This section describes a search over 10 crystals that contain tungsten. The target is a density of 13.800 g/cm³, with a tolerance of 0.200 g/cm³, and each density is computed with r2SCAN in GPAW, one candidate at a time. The table below lists the mean atomic mass of each candidate, which is already known.

\begin{tabular}{lrr}
\hline
candidate & structure & mean atomic mass (u) \\
\hline
AgW & Pmma & 145.86 \\
NbW & Amm2 & 138.37 \\
HfTiWC2 & R3m & 86.84 \\
Zr3W3C5 & Cm & 80.48 \\
Ta8NbWC10 & P2/m & 92.22 \\
WMo3C4 & P6\_3/mmc & 64.97 \\
TaCrWN3 & P3m1 & 76.47 \\
NbW2Mo3 & Cmm2 & 124.74 \\
W2MoSi5Ge & Cm & 75.19 \\
Al5W3 & Pmmm & 85.80 \\
\hline
\end{tabular}

Among crystals that contain tungsten, a higher mean atomic mass mostly goes with a higher density, according to earlier results. This guided which candidate to try next. First we calculate Zr3W3C5 and obtain 10.680 g/cm³. To bring the value up, we take NbW2Mo3, which has a higher mean atomic mass (124.74 u). This gives 12.856 g/cm³. The next candidate is chosen with a straight line through the last two results, which meets the target at a mean atomic mass of about 143.94 u. This is closest to AgW (145.86 u), which gives 14.790 g/cm³. A linear estimate from the last two results gives a mean atomic mass of about 135.05 u. The closest remaining candidate is NbW, at 138.37 u. It gives 13.648 g/cm³. This crystal is the one the search was after. Finding it took four runs in total.